For Li4Fe3NiO8 (R-3m), the mean nearest-neighbour distance depends on the biaxial strain in the (0001) plane. The search seeks a mean nearest-neighbour distance of 1.9542 Å, within 0.0010 Å. The calculations use VASP with PBEsol. Runs can be made at -3.6, -2.4, -1.2 and 0 % only.

The search starts at -3.6 %. This gives 1.9407 Å.

The result so far was too low. Since stretching a crystal usually moves its atoms apart, the next run used -1.2 %. It gave 1.9544 Å. This is close enough to the target. The search took two runs in all.